### The band gap of Si3GeO8 (P-4m2) as a function of pressure: search for the target value

At which pressure does the band gap of Si3GeO8 (P-4m2) come to 4.6 eV, within 0.1 eV? This is answered by PBE calculations carried out in VASP. The settings available for runs are limited to 0, 3, 6 and 9 GPa.

The calculation at 9 GPa yields 5.1 eV. A result above the target was obtained at the very first setting, which lay at one end of the range. Only one direction was therefore left open, and 6 GPa was run next, giving 5.0 eV. Not far enough yet. The next run is made further on, at 3 GPa, and gives 4.8 eV. From a straight line through the last two results, the target is expected at about 0.0 GPa. The run at 0 GPa, the nearest possible, gives 4.6 eV. This is within the tolerance, and the search ends.